Tuning the Debye temperature of InP (zinc blende) by share of In replaced by Al

This entry seeks the share of In replaced by Al at which InP (zinc blende) has a Debye temperature of 484 K. A deviation of 10 K is accepted. The runs use GFN1-xTB in tblite. Only the settings 0, 50, 75 and 100 % are available for runs.

A first calculation at 75 % yields 376 K. This is too low. One run does not show which way to go. A second run at 50 % gives 328 K. The search went the wrong way. Going to the other side, at 100 %, gives 482 K. This value counts as a match for the target of 484 K. The search ends here.